Among 14 crystals of space group I-4m2, we look for one with a band gap of 4.15 eV, to within 0.10 eV. Calculations use LAK in VASP, one candidate per run. Structural relaxation was done beforehand, with PBEsol. The mean atomic mass of each candidate is already known and listed below:

| candidate | mean atomic mass (u) |
|---|---|
| HfSi2GeO8 | 36 |
| Zn7Se2S5 | 55 |
| LaMnCoSi2 | 62 |
| Zn5TeS4 | 58 |
| In2CuSbS2 | 80 |
| Ga2GeTe4 | 103 |
| YSc2GaN4 | 38 |
| In2CuPS2 | 65 |
| In2CuAsS2 | 72 |
| Al3SbAs2 | 59 |
| Ti2Al3N3O4 | 24 |
| AlB2N3 | 15 |
| Al3BiAs2 | 73 |
| AlIn2AsP2 | 66 |

The choice is guided by earlier results for crystals of space group I-4m2, where a higher mean atomic mass mostly went along with a smaller band gap.

The first candidate is AlIn2AsP2, with a band gap of 1.92 eV. Because the result is too low, Ti2Al3N3O4 is calculated next. Its mean atomic mass of 24 u is lower, and it yields 0.00 eV. The result for Ti2Al3N3O4 moved away from the target, against the rule of thumb, so the mean atomic mass is not all that counts. The search goes on. Because the result is too low, AlB2N3 is calculated next. Its mean atomic mass of 15 u is lower, and it yields 4.21 eV. That matches the target within the tolerance. This crystal is the one we were looking for.